To identify a crystal with a formation energy of -2.85 eV/atom (tolerance 0.10 eV/atom) among 8 crystals that contain strontium, candidates were calculated sequentially with r2SCAN in GPAW.

Values of volume per atom for each candidate, from earlier calculations, are listed below.

```
candidate           volume per atom (Å³)
Sr2PdO3 (Immm)                      15.2
BaSrHfTiO6 (F-43m)                  13.3
SrGeTeS6 (P-31m)                    24.9
SrAuAs (P6_3/mmc)                   24.9
SrGeTeSe6 (P312)                    29.0
SrPd2Ge2 (I4/mmm)                   20.0
BaSrPb2O6 (P4/mmm)                  15.4
Sr2Au2AsP (P-6m2)                   24.1
```

For crystals that contain strontium, earlier results indicate that a larger volume per atom mostly goes with a higher formation energy. The next candidate is chosen on this basis. The first candidate is SrAuAs. Its formation energy comes out as -1.06 eV/atom. Too high. Moving to a smaller volume per atom, the next run is BaSrPb2O6 (volume per atom 15.4 Å³), with a result of -1.87 eV/atom. Since the value is above the target, BaSrHfTiO6 is chosen next for its smaller volume per atom of 13.3 Å³. It yields -3.50 eV/atom. A linear estimate from the last two results gives a volume per atom of roughly 14.1 Å³. The closest remaining candidate is Sr2PdO3 (15.2 Å³), with a result of -2.26 eV/atom. The search terminates here, after four runs, with no crystal found. The current results, read against the search rule, indicate a volume per atom between 13.3 Å³ and 15.2 Å³ for the wanted crystal. No remaining candidate has a volume per atom within these limits. The closest computed value was -2.26 eV/atom, for Sr2PdO3.